Selection by maximum zone-centre phonon frequency without LO shift from crystals of space group P3m1

This section searches 13 crystals of space group P3m1 for a maximum zone-centre phonon frequency without LO shift of 148.7 cm⁻¹ ± 20.0 cm⁻¹. Calculations use r2SCAN in the unnamed code, one candidate at a time. The mean nearest-neighbour distance of each candidate is known from earlier calculations:

```
candidate	mean nearest-neighbour distance (Å)
MgHgTe2	2.815
Nb3Al2WC2	2.325
Al3GaIn2P6	2.397
MgZnSe2	2.485
Cd2HgTe3	2.840
MgZn2Se3	2.470
BeCd5Se3S3	2.475
AlCuIr	2.543
AlCuPt2	2.561
CuAgRhIr	2.655
GeSn2C	2.328
ZrHfCN	2.299
Si5SnC6	1.896
```

For crystals of space group P3m1, earlier results indicate that the maximum zone-centre phonon frequency without LO shift is mostly lower where the mean nearest-neighbour distance is larger. Candidates are selected accordingly. For Nb3Al2WC2, the first candidate, the calculation gives 647.3 cm⁻¹. Since the value is above the target, Cd2HgTe3 is chosen for its larger mean nearest-neighbour distance (2.840 Å). Result: 148.9 cm⁻¹. This crystal fits the search, which ends after two runs.